The target is an in-plane stress of −0.95 GPa for Cd2SeS (I2_12_12_1), within 0.09 GPa. The setting to vary is the biaxial strain in the (001) plane. Each run uses r2SCAN in VASP 6.6.1. We can run the calculation at -2, -1, +1 and +2 %, and at no other setting.

The search begins at −1 %. This gives −0.45 GPa. The value so far is too high. We know that more stretching needs more tensile stress. The next setting is therefore −2 %. It gives −0.94 GPa. This matches the target of −0.95 GPa within the tolerance. The search ends after two runs.